Calculations with SevenNet-0 in SevenNet are used to identify which of 12 crystals that contain strontium reaches a mean nearest-neighbour distance of 2.673 Å, within 0.050 Å, by taking the candidates one at a time. For each candidate, the mean atomic mass is known in advance, as shown in the following table.

```
candidate                  mean atomic mass (u)
SrNbAl2O6 (R32)                              33
SrCaRu2O6 (I-42m)                            43
SrTiAl2O6 (R32)                              29
SrZrIn3Sn3 (P4mm)                           110
SrZr2PbO6 (P4/mmm)                           57
Sr2SbF (P4/mmm)                              79
Sr2ZrTiO6 (I4/m)                             41
SrZnO2 (Cmcm)                                46
SrLa3Bi2 (Immm)                             154
CsSrH3 (cubic perovskite)                    45
Sr3Sc2TiO9 (P-3m1)                           36
SrAg2Si2 (I4/mmm)                            72
```

For crystals that contain strontium, earlier results suggest that the mean atomic mass and the mean nearest-neighbour distance tend to rise together: a higher mean atomic mass mostly comes with a larger mean nearest-neighbour distance. This guides the choice of candidates. We start with Sr3Sc2TiO9, for which the calculation gives 2.172 Å. That result is too low, so a crystal with a higher mean atomic mass comes next: SrAg2Si2, whose mean atomic mass is 72 u. It gives 2.666 Å. This crystal is therefore the one the search was looking for.